Among 8 crystals that contain sulfur, one is sought whose band gap equals 3.7 eV, to within 0.1 eV. Candidates are calculated one after another with HSE06@PBE, using GPAW. The crystal structures used in these calculations had previously been relaxed with PBE+D3(BJ). The mean atomic mass of each candidate is already known and is listed in the following table.

| candidate | structure | mean atomic mass (u) |
|---|---|---|
| WMo3Te2Se4S2 | Pm | 92.2 |
| AlPS4 | P222 | 31.0 |
| Mo4TeSe6S | Pm | 84.8 |
| W3MoSe2S6 | Cm | 83.1 |
| W4Se3S5 | Pm | 94.4 |
| In6Te2Se3S | Cm | 101.1 |
| Zn3SeS2 | C222 | 56.5 |
| AlInS3 | Cm | 47.6 |

In crystals that contain sulfur, a higher mean atomic mass has usually been associated with a smaller band gap. This observation, limited to crystals that contain sulfur, guides the order in which candidates are examined.

The first calculation concerns W4Se3S5 and yields a band gap of 1.3 eV. Because this value is below the target, the next calculation concerns AlPS4, whose mean atomic mass is lower, at 31.0 u. It returns 3.7 eV. Accordingly, this is the crystal sought, and no further candidates need to be examined.